### Finding the biaxial strain in the (0001) plane that gives Ta2NbWC4 (P-6m2) the wanted volume per atom

To find out which biaxial strain in the (0001) plane brought the volume per atom of Ta2NbWC4 (P-6m2) to 10.938 Å³ (within 0.020 Å³), I did a series of calculations in MACE with MACE-MPA-0. Runs were possible at -3, -2, -1 and 0 % and at no other settings.

The starting point was 0 %, and the run there gave 11.217 Å³. The result so far was too high, and stretching a crystal usually gives it more volume. That pointed to -1 % as the next setting, which gave 11.073 Å³. Drawing a straight line through the last two results put the target at roughly -1.9 %, so I ran the closest available setting, -2 %. It gave 10.931 Å³. Since that was close enough to 10.938 Å³, no further runs were needed.